## The band gap of crystals with the half-Heusler structure: finding a match to a target

The task: find which of 9 crystals with the half-Heusler structure reaches a band gap of 2.575 eV, within 0.070 eV, calculating one candidate at a time with r2SCANh in VASP 6.6.1. Before these calculations, all structures had been relaxed with r2SCAN. Each candidate comes with a known mean atomic mass, listed below.

| candidate | mean atomic mass (u) |
|---|---|
| NaSrP | 47.19 |
| TiPdSn | 91.00 |
| ScPdSb | 91.05 |
| NaSrAs | 61.84 |
| LuNiSb | 118.47 |
| ScPdP | 60.78 |
| ScNiSb | 75.14 |
| YNiSb | 89.79 |
| NaSrSb | 77.46 |

The choice is guided by earlier results for crystals with the half-Heusler structure: where the mean atomic mass is higher, values of band gap are mostly lower. The first result, for LuNiSb, is 0.604 eV. Too low. Moving to a lower mean atomic mass, the next candidate is ScNiSb (75.14 u), which yields 0.654 eV. The value is too low, so NaSrP is tried next for its lower mean atomic mass of 47.19 u. It gives 2.530 eV. Being close enough to 2.575 eV, this crystal ends the search.